Take 11 crystals that contain indium. We're looking for an effective electron mass of 0.11 mₑ, to within 0.01 mₑ. We compute one candidate at a time, with r2SCAN in the unnamed code.

The table below shows the minimum direct gap for each candidate. We have these from earlier calculations.

| candidate | minimum direct gap (eV) |
|---|---|
| AlGa2In3As6 (P31m) | 0.4 |
| Y2ScInN4 (Cm) | 1.7 |
| AlInO3 (R3c) | 3.1 |
| Al2Ga3InAs6 (P31m) | 0.9 |
| In2AsP (I-42d) | 0.5 |
| AlIn4Sb5 (R3m) | 0.3 |
| AlGa3In2N6 (P31m) | 1.7 |
| YSc2InN4 (I-4m2) | 1.2 |
| GaInHgTe4 (I-4) | 1.0 |
| Zn2AlInO5 (P6_3/mmc) | 2.1 |
| Y2InN3 (P-3m1) | 2.4 |

Earlier results for crystals that contain indium show a pattern. Those with a larger minimum direct gap mostly have a larger effective electron mass. We use that to pick the next candidate. First candidate: AlGa3In2N6. Result: 0.16 mₑ. That's above the target. We go for a smaller minimum direct gap: YSc2InN4, with 1.2 eV. Result: 0.34 mₑ. That's the wrong way for YSc2InN4, even though the rule of thumb said otherwise. So the minimum direct gap isn't everything. The search goes on. We need a lower value, so we choose AlIn4Sb5 with its smaller minimum direct gap of 0.3 eV. It gives 0.02 mₑ. Linear estimate: a minimum direct gap of about 0.6 eV. Closest remaining: In2AsP, at 0.5 eV. Value: 0.04 mₑ. Draw a straight line through the last two results. Target at a minimum direct gap of about 1.2 eV. So we take GaInHgTe4, whose minimum direct gap is 1.0 eV. That gives 0.11 mₑ. So this is the crystal we were looking for.